For Sb2Se3 (Pnma), the question is which share of Se replaced by S gives a mean nearest-neighbour distance of 2.5441 Å within 0.0030 Å. Each run is a MACE-MPA-0+D3(BJ) calculation in MACE. The entries for this crystal cover 0, 33.3, 66.7, 91.7 and 100 % and no other settings.

The search begins at 0 % with a result of 2.6897 Å. Because the first run, at the end of the range, gave too high a value, all remaining candidates lie on one side. The next is 66.7 %, with a result of 2.5698 Å. A straight line through the last two runs reaches the target at about 81.0 %. The nearest available setting, 91.7 %, gives 2.5483 Å. By linear estimate from the last two runs, the target lies near 96.6 %. The run at 100 %, the closest setting available, gives 2.5420 Å. The result lies within the tolerance, and the search stops here.